**Matching a wanted gap between filled and empty levels across point defects in crystals that contain oxygen**

Which of 13 point defects in crystals that contain oxygen has a gap between filled and empty levels of 1.02 eV, within 0.04 eV? The gap between filled and empty levels is calculated with PBE in VASP 6.6.1, one candidate at a time.

Previous calculations supply the distance to the site's neighbours for all candidates. They are collected in the following table.

| candidate | crystal structure | defect | mean distance to neighbours (Å) |
|---|---|---|---|
| NbAlO4 | Cmmm | Mo-doped, +2% biaxial strain in the (001) plane, cell of 24 atoms | 1.9869 |
| CaPtB2O6 | R-3 | Ga-doped, cell of 40 atoms | 2.0225 |
| ZnBe3O4 | Amm2 | N-doped, cell of 32 atoms | 1.8115 |
| TiSi2O6 | C222 | Bi-doped, cell of 36 atoms | 2.1269 |
| SiGeO4 | C222_1 | 12.5% N | 1.7826 |
| ScAlO3 | R3c | Cd-doped, cell of 40 atoms | 2.2308 |
| GaInO3 | Cm | Al-doped, cell of 30 atoms | 1.8338 |
| TaNbO5 | Cm | Mo-doped, cell of 28 atoms | 1.9881 |
| Ba2TaBiO6 | R-3 | Sn-doped, cell of 40 atoms | 2.2942 |
| HfSnO4 | Cmmm | Cl-doped, cell of 24 atoms | 2.5286 |
| Li2TaNbO6 | R3 | Mg-doped, cell of 40 atoms | 2.1284 |
| Cu3AgO2 | R-3m | Hg-doped, cell of 24 atoms | 2.6828 |
| Si2N2O | Cmc2_1 | S-doped, cell of 30 atoms | 2.2354 |

For point defects in crystals that contain oxygen, earlier results link distance to the site's neighbours and gap between filled and empty levels: where the distance to the site's neighbours is larger, the gap between filled and empty levels is mostly smaller. This trend guides the choice. First comes Cd-doped ScAlO3, whose gap between filled and empty levels is 0.00 eV. Too low, so we move to a smaller distance to the site's neighbours. For N-doped ZnBe3O4, with 1.8115 Å, the result is 0.63 eV. The result is too low. With a smaller distance to the site's neighbours of 1.7826 Å, SiGeO4 with 12.5% N is next and gives 1.01 eV. This crystal is the one sought, and the search ends.